Calculations with PBE+D3(BJ) in VASP are used to determine the biaxial strain in the (100) plane at which the band gap of Al2AsPO8 (P222) equals 3.534 eV, within a tolerance of 0.006 eV. Calculations can be carried out only at the following settings: -2.4, -1.6, -0.8 and 0 %.

Starting at −2.4 %, the value comes out as 3.579 eV. An initial value above the target, obtained at the limit of the range, left settings on only one side to try. Next was −1.6 %: 3.553 eV. From the last two runs, a linear estimate gives about −1.02 %. The next run is made at −0.8 %, the setting closest to it, with the result 3.523 eV. Since −1.6 % and −0.8 % are neighbouring settings whose results bracket the target of 3.534 eV, and neither result is within the tolerance, no available setting satisfies the condition. The nearest result is 3.523 eV, obtained with −0.8 %. By linear interpolation the target corresponds to about −1.09 %.